### Crystals that contain zirconium screened by elastic constant C11

Of 9 crystals that contain zirconium, one with an elastic constant C11 of 141 GPa, within 10 GPa, is sought. Each candidate is calculated in turn with SevenNet-l3i5 in SevenNet 0.13.0. Values of volume per atom from earlier calculations are as follows.

```
candidate           volume per atom (Å³)
ZrNbSiC (R3m)                       15.1
ZrO2 (fluorite)                     11.4
Zr3C (P6_322)                       19.3
ZrMoSe8 (P422)                      23.9
Zr2HfTi2N5 (R-3m)                   11.2
ZrGe2SnO6 (P4/mmm)                  13.6
Sr3ZrRuO7 (I4mm)                    14.6
Zr2HfCrN4 (R3m)                     11.3
Zr3AlMo2N6 (P3m1)                   11.2
```

Earlier results for crystals that contain zirconium show that those with a larger volume per atom mostly have a lower elastic constant C11. This guides the choice among the candidates. First candidate: Zr2HfCrN4, with an elastic constant C11 of 327 GPa. Too high. Next candidate, larger in volume per atom: ZrNbSiC (15.1 Å³), with 285 GPa. Too high, so a crystal with a larger volume per atom is next: Zr3C, with volume per atom 19.3 Å³. It gives 134 GPa. This meets the target of 141 GPa, so the search ends with this crystal.